We look for the strain along [0001] under uniaxial stress that brings the volume per atom of Ni2Ge (P6_3/mmc) to 11.60 Å³, within 0.01 Å³, using PET-OMAD-S calculations in UPET 0.3.1. Each candidate setting must come from this list: 0, +1, +2 and +3 %.

The first run, at 0 %, gives 11.41 Å³. So far the result is too low, and physics points the way: stretching a crystal usually gives it more volume. The search therefore tries +2 % and obtains 11.54 Å³. A straight line through the last two runs reaches the target at about +2.9 %. The nearest available setting is +3 %, and it gives 11.60 Å³. This result lies close enough to the target of 11.60 Å³, and the search ends after three runs.